The question addressed here is which of 12 crystals that contain tantalum has a shear modulus of 33.5 GPa, within 5.0 GPa. The shear modulus is calculated for one candidate at a time with PET-OMAD-S in UPET 0.3.1. Previous calculations have established the formation energy of each candidate, and these values are summarized in the table.

| candidate | structure | formation energy (eV/atom) |
|---|---|---|
| TaGe2Sn | P3m1 | 0.6002 |
| ZrTa3C4 | C2/m | -0.7953 |
| Ta2Nb | CdI2 type | -0.0062 |
| ZrTaN2 | P-6 | -1.5088 |
| Ta2Be | I4/mcm | -0.1530 |
| Ta3NbRu4Sb4 | P-43m | -0.3684 |
| ScTa2NbRe2 | Cm | -0.1049 |
| Ti3TaNb2C6 | P2/m | -0.8427 |
| TiTaNb2C2 | P3m1 | -0.6164 |
| ScTaCd2As2 | F222 | -0.1412 |
| HfTa2Nb2C5 | P-1 | -0.7558 |
| Ta6GaPt | Pm-3 | -0.2971 |

For crystals that contain tantalum, the shear modulus has been found in most cases to decrease as the formation energy increases, which informs the selection of the next candidate. For Ti3TaNb2C6, the first candidate, the shear modulus is found to be 157.6 GPa. This result is too high, so a crystal with a higher formation energy is taken next: TaGe2Sn, whose formation energy is 0.6002 eV/atom. It gives 6.3 GPa. As the result is too low, Ta2Nb is chosen next, its formation energy of -0.0062 eV/atom being lower. It produces 30.4 GPa. With this value the search is complete, as this crystal meets the requirement.